The search covers 9 crystals of space group R3m that contain silicon. Bulk modulus is calculated successively with PET-OMAD-S in UPET 0.3.1 until a value within 6.0 GPa of 137.4 GPa is found. Values of the formation energy, known from earlier calculations, are:

```
candidate,formation energy (eV/atom)
Ti2Ta3Si2C3,-0.69
Si5Ge3Sn2,0.10
SiPb9,0.32
SiGe9,0.00
SiSn9,0.05
HfSi4GeN8,-0.94
Si7GeSn2,0.10
Si4Ge5Sn,0.05
Si5Sn2,0.14
```

Trend used for selection, valid for crystals of space group R3m that contain silicon: a higher formation energy usually goes with a lower bulk modulus, according to earlier results.

Candidate 1: SiSn9, result 42.1 GPa. Below target. A candidate with a lower formation energy is taken: Ti2Ta3Si2C3, formation energy = -0.69 eV/atom, giving 192.6 GPa. The value is too high. SiGe9, whose formation energy is higher at 0.00 eV/atom, is calculated next and gives 66.7 GPa. The search ended without a match. Based on the results so far and the rule that guided the search, the wanted crystal should have a formation energy between -0.69 eV/atom and 0.00 eV/atom. None of the untried candidates lies in that range. The closest result was that of Ti2Ta3Si2C3, at 192.6 GPa.